**Setting the strain normal to the plane of Si2Sn (I-4m2) by varying the biaxial strain in the (110) plane**

The question is which biaxial strain in the (110) plane gives Si2Sn (I-4m2) a strain normal to the plane of −0.71 %, with a tolerance of 0.10 %. LDA calculations in CP2K 2026.2 settle it. Runs are restricted to -1.6, -0.8, +0.8 and +1.6 %, and the search is confined to these settings.

The search begins at −0.8 %, with a result of 0.65 %.

It is known that a crystal that is stretched in a plane usually gets thinner across it. Because the current value is too high, the next run used +1.6 % and obtained −1.32 %.

A linear estimate puts the target at roughly +0.86 %, so the next run is at +0.8 %, the closest setting. It gives −0.66 %.

This meets the target. The answer is +0.8 %, with −0.66 %, found in three runs.

The following table gathers these runs in the order in which they were made.

```
strain (%)  normal strain (%)
−0.8                     0.65
1.6                     −1.32
0.8                     −0.66
```